The aim is to find the strain along [0001] under uniaxial stress at which Hf3N2 (R-3m) has a volume per atom of 13.98 Å³, to within 0.02 Å³. Calculations were carried out with PBE in VASP. The setting may take the values -2, -1, 0, +1 and +2 % and no others.

The first run, at 0 %, gives 13.95 Å³. So far the value is too low. It is known that stretching a crystal usually gives it more volume. The search therefore continues with +2 %, and the result is 14.10 Å³. The results at 0 % and +2 % lie on either side of the target. A calculation at the intermediate setting +1 % yields 14.03 Å³. Between the adjacent settings 0 % and +1 %, the results bracket the target of 13.98 Å³, yet both lie outside the tolerance. The best available choice is therefore 0 %, which gives 13.95 Å³. By linear interpolation, the target corresponds to about +0.4 %.